Search among crystals that contain scandium for a given formation energy

Search among 15 crystals that contain scandium for a formation energy of -2.511 eV/atom, within 0.100 eV/atom. Each candidate is calculated separately with LDA, using Quantum ESPRESSO 7.5.

For each candidate, the volume per atom is already available from previous calculations:

| candidate | structure | volume per atom (Å³) |
|---|---|---|
| YSc2InN4 | Pmm2 | 12.0 |
| Sc2AlGaO6 | Cm | 10.1 |
| ScInAu2 | Heusler | 18.0 |
| Sc5GaN6 | P-3m1 | 10.6 |
| Sc3AlN | Pm-3m | 16.2 |
| LaSc3C | Pm-3m | 19.7 |
| ScNbTe4 | P-6m2 | 26.5 |
| YSc2InN4 | R-3m | 12.0 |
| ScGa2InO6 | P-6m2 | 10.9 |
| ScNiSb | half-Heusler | 17.7 |
| YSc2N3 | I4/mmm | 12.0 |
| ScNbSe4 | P-6m2 | 21.5 |
| La2ScTa | Pmm2 | 24.5 |
| Y2ScAlN4 | Cmmm | 12.1 |
| LaScAl4 | F-43m | 19.4 |

The choice is guided by earlier results for crystals that contain scandium: in these, a larger volume per atom mostly comes with a higher formation energy.

First candidate: ScNiSb, with -0.985 eV/atom.

Too high. Next is a crystal with a smaller volume per atom, namely Sc2AlGaO6 (10.1 Å³), which gives -3.282 eV/atom.

From the last two results, a straight line places the target near a volume per atom of 12.7 Å³. Nearest among those left: Y2ScAlN4 (12.1 Å³). Result: -1.754 eV/atom.

A straight line through the last two results puts the target at a volume per atom of about 11.1 Å³. Of the remaining candidates, ScGa2InO6 comes nearest (10.9 Å³). It gives -2.566 eV/atom.

The tolerance is met, and the search ends with this crystal.